## Searching crystals that contain cadmium for a target Debye temperature

The task is to find, among 14 crystals that contain cadmium, a crystal with a Debye temperature of 304.59 K, to within 5.00 K. Each candidate is calculated separately with Stillinger-Weber in LAMMPS 22 Jul 2025.

Known values of the mean nearest-neighbour distance from earlier calculations are given for all candidates in the table below.

```
candidate	structure	mean nearest-neighbour distance (Å)
Cd4HgSe2S3	R3m	2.547
Cd8TeSe4S3	P3m1	2.579
Cd2HgSe2S	I-4m2	2.582
ZnCdTe2	I-42d	2.690
Zn2CdTeS2	P3m1	2.449
Cd2SeS	Pmn2_1	2.551
Cd4Te3Se	Amm2	2.716
Zn3CdTe3Se	R3m	2.570
Cd3TeS2	P3m1	2.566
Zn3Cd5SeS7	R3m	2.432
Cd6TeSe3S2	P2	2.676
ZnCd9Hg2S12	Cm	2.489
Cd3TeS2	I-4m2	2.586
Zn3CdTe2SeS	Pmm2	2.498
```

The search is guided by earlier results for crystals that contain cadmium: where the mean nearest-neighbour distance is larger, the Debye temperature is mostly lower.

First we calculate Cd4HgSe2S3: the Debye temperature is 269.27 K. This is too low, so the next candidate has a smaller mean nearest-neighbour distance: ZnCd9Hg2S12, with 2.489 Å. It gives 303.50 K. The search ends with this crystal, which meets the target after two runs.